At what biaxial strain in the (001) plane does the band gap of MgZnO2 (P4/mmm) reach 1.703 eV, within 0.030 eV? Calculations with vdW-DF-cx in SIESTA were used to find out. Bear in mind that we can only look at -3, -1.5, 0, +1.5 and +3 %, since those are the settings for which runs can be done here.

The search begins at 0 %, which gives 1.615 eV. Too low so far, and one point is not enough to choose a direction. The second run, at −3 %, gives 1.805 eV. From the last two runs, a linear estimate places the target at about −1.4 %. At −1.5 %, the closest available setting, the result is 1.769 eV. Neither −1.5 % nor 0 % gives a result within the tolerance, although these two neighbours enclose the target of 1.703 eV. A straight line between their results reaches the target near −0.9 %. The best available setting is −1.5 %, which gives 1.769 eV.